## Locating a wanted minimum direct gap among crystals that contain oxygen

Here the question is which of 15 crystals that contain oxygen reaches a minimum direct gap of 6.098 eV, within 0.200 eV. We answer it by calculating one candidate after another with HSE06 in VASP. Each candidate's mean atomic mass is known in advance, as the following table shows.

```
candidate,structure,mean atomic mass (u)
SnO2,Pa-3,50
SnSiO4,F-43m,35
InGaZnO4,R3m,45
SrTa2O6,P-31m,61
SrTaNO2,P4mm,63
SrGe2PbO6,Fm-3m,54
MgIn2O4,spinel,45
TiSiO4,F-43m,23
GaSiO3,P-31m,29
Mg2GeO4,I-42d,26
LaGaO3,cubic perovskite,51
SnO2,P1,50
TiZnO3,R-3,32
Ba3ZnP2O,P4/mmm,79
Ba3SnO4,Amm2,74
```

Earlier results indicate that, within crystals that contain oxygen, the minimum direct gap is mostly smaller where the mean atomic mass is higher. This trend guides the selection.

The first candidate is Mg2GeO4, and its minimum direct gap is 5.168 eV. The result falls short of the target. We turn to a crystal with a lower mean atomic mass, TiSiO4 with 23 u, and obtain 6.186 eV. This crystal fits the target of 6.098 eV, and the search concludes after two runs in total.